Exercise: which of 12 crystals of two elements has a band gap of 6.69 eV, within 0.30 eV? The band gap is calculated with PBEsol+D3(BJ) in VASP 6.6.1, one candidate at a time. The atomic positions and cells had already been relaxed with HSE06+D3. The mean atomic mass of each candidate is already known. It is listed below.

| candidate | structure | mean atomic mass (u) |
|---|---|---|
| CF4 | C2/c | 17.6 |
| CO2 | Pnma | 14.7 |
| PbF4 | C2/c | 56.6 |
| Sb2S3 | Pnma | 67.9 |
| SnS2 | R-3m | 60.9 |
| SnF4 | C2/c | 38.9 |
| Se2C | Pnma | 56.7 |
| SiF4 | C2/c | 20.8 |
| InSe | P6_3/mmc | 96.9 |
| CS2 | Pnma | 25.4 |
| Te2C | Pnma | 89.1 |
| GeF4 | C2/c | 29.7 |

Earlier results for crystals of two elements show that those with a higher mean atomic mass mostly have a smaller band gap. We use this to choose the next candidate.

The search begins with SnF4, which gives 2.65 eV. The value is below the target. The next candidate should have a lower mean atomic mass. We take CO2, whose mean atomic mass is 14.7 u. The result is 6.58 eV. The search ends here, since this crystal is the one we looked for.